I searched for the strain along [1-100] under uniaxial stress at which the volume per atom of TaWTe2Se2 (P-6m2) is 23.631 Å³, give or take 0.020 Å³, using optB86b-vdW in VASP. For the setting itself, the options are limited to -0.8, 0, +0.8 and +1.6 %.

First I tried +0.8 % and got 23.732 Å³. With the current value too high, and given that stretching a crystal usually gives it more volume, the sensible next step was 0 %. It produced 23.625 Å³. This lands close enough to the target of 23.631 Å³, and the search ended after two runs. Interpolating between the runs, exactly 23.631 Å³ would be reached at about +0.045 %.